### Finding the shear strain between [010] and [001] that gives BaTiO3 (Amm2) a chosen maximum zone-centre phonon frequency without LO shift

The question is which shear strain between [010] and [001] brings the maximum zone-centre phonon frequency without LO shift of BaTiO3 (Amm2) to 562.84 cm⁻¹, within 0.90 cm⁻¹. Calculations with r2SCAN in the unnamed plane-wave code answer it. Runs are possible only at 0, +1.5, +3 and +4.5 %.

The first run, at 0 %, gives 545.13 cm⁻¹. The first setting lay at the edge of the range. The resulting value was too low. The search could only continue in one direction. It continued with +1.5 %. The value there is 547.03 cm⁻¹. The result moved toward the target but did not reach it. A further step, to +4.5 %, gives 563.45 cm⁻¹. This meets the target of 562.84 cm⁻¹ within the tolerance. The search stops after three runs.

The runs are collected below. They are listed in the order they were carried out.

```
strain (%),"max. phonon at Γ, no LO shift (cm⁻¹)"
0,545.13
1.5,547.03
4.5,563.45
```